We look for a density of 6.64 g/cm³, within 0.30 g/cm³, among 14 crystals that contain hafnium. The density is calculated with PET-OMat-S in UPET 0.3.1, one candidate at a time. The mean atomic mass is already known for every candidate. Here it is:

| candidate | mean atomic mass (u) |
|---|---|
| HfTiSnN3 (I4mm) | 65 |
| ZrHf3N4 (I4/mmm) | 85 |
| HfNiRuSi2 (I-4m2) | 79 |
| HfW2 (cubic Laves) | 182 |
| ZrHf3Ti2N6 (C2/m) | 67 |
| HfMn2 (P6_3/mmc) | 96 |
| BaHfCuO4 (I4mm) | 63 |
| Hf2Ta3C5 (Immm) | 96 |
| Hf2PbC (P6_3/mmc) | 144 |
| ZrHfTiVO8 (Cmm2) | 41 |
| Hf3Ti2N5 (I4/mmm) | 70 |
| ZrHfSi2 (P2_1/m) | 81 |
| HfNi4AsP (Cmmm) | 74 |
| HfTiC (R3m) | 79 |

Among crystals that contain hafnium, a higher mean atomic mass mostly goes with a higher density, according to earlier results. That helps us pick the next candidate.

1. First candidate: ZrHf3N4. Its density is 12.04 g/cm³.
2. Too high. The next candidate should have a lower mean atomic mass. We choose ZrHfTiVO8, whose mean atomic mass is 41 u, and get 5.85 g/cm³.
3. Draw a straight line through the last two results. It reaches the target near a mean atomic mass of 47 u. The closest remaining candidate is BaHfCuO4 (63 u), and it gives 7.70 g/cm³.

After three runs, the search stops here without a match. The results so far, read together with the rule that guided the search, put the wanted mean atomic mass between 41 u and 63 u. None of the untried candidates falls in that range. The closest result was for ZrHfTiVO8, at 5.85 g/cm³.